### The share of Ag replaced by Pd that gives Ag (fcc) a chosen density

Here, LDA calculations in SIESTA locate the share of Ag replaced by Pd that gives Ag (fcc) a density of 12.196 g/cm³ to within 0.070 g/cm³. Runs are possible at 0, 25, 50, 75 and 100 % only.

The first run, at 100 %, gives 12.549 g/cm³. The first result, from a setting at the end of the range, lies above the target. The remaining settings all lie on one side, and the search picks 50 % from them. This run returns 11.810 g/cm³. A straight line through the last two runs reaches the target at about 76 %. The nearest available setting is 75 %, and it gives 12.197 g/cm³. This meets the target of 12.196 g/cm³ within the tolerance, so no further run follows.